Finding a crystal with a set maximum zone-centre phonon frequency without LO shift among crystals of space group P-4m2

Of 12 crystals of space group P-4m2, we looked for one with a maximum zone-centre phonon frequency without LO shift of 171 cm⁻¹ to within 20 cm⁻¹, calculating the maximum zone-centre phonon frequency without LO shift with MACE-MPA-0 in MACE for one candidate at a time.

The table gives the mean atomic mass of each candidate, known in advance.

| candidate | mean atomic mass (u) |
|---|---|
| Zr3HfO8 | 48 |
| Li4Hf2SiGeO10 | 36 |
| Fe2CuAuP2 | 72 |
| Fe4Ni7Pt5 | 101 |
| Ge2SnPb | 118 |
| Zr3HfSe8 | 90 |
| TiNb3Co8 | 67 |
| Ba3Zr3In2C2 | 94 |
| In2Au2SnSb | 144 |
| ZnCuO2 | 40 |
| HfTiS4 | 59 |
| Zr3HfS8 | 59 |

Among crystals of space group P-4m2, earlier results had shown that the maximum zone-centre phonon frequency without LO shift was mostly lower where the mean atomic mass was higher. We used this to pick candidates.

The maximum zone-centre phonon frequency without LO shift of HfTiS4, the first candidate, was 329 cm⁻¹. Too high: the next choice was Zr3HfSe8, whose mean atomic mass was higher at 90 u. The result was 205 cm⁻¹. From a straight line through the two latest results, the target lay near a mean atomic mass of 98 u. We took Fe4Ni7Pt5, at 101 u, and obtained 243 cm⁻¹. Contrary to the rule of thumb, Fe4Ni7Pt5 took the result further from the target. The mean atomic mass alone did not decide the outcome, and we continued. Since the result was too high, we chose Ge2SnPb, with a higher mean atomic mass of 118 u. It gave 175 cm⁻¹. That matched the target of 171 cm⁻¹, so the search stopped after four runs.